**Tuning the band gap of MnSiN2 (Pna2_1) by biaxial strain in the (010) plane**

The task is to find the biaxial strain in the (010) plane that brings the band gap of MnSiN2 (Pna2_1) to 1.319 eV within 0.009 eV. To this end, calculations were performed with PBEsol in VASP. It should be noted that results can be obtained only at -1, -0.5, 0, +0.5 and +1 %.

The initial run was made at −1 % and produced 1.232 eV.

The starting setting was the most extreme one available. Its value fell short of the target. Settings on the far side do not exist, so the search moved the other way. With 0 %, the value is 1.321 eV.

The search is therefore complete, having required two runs in total.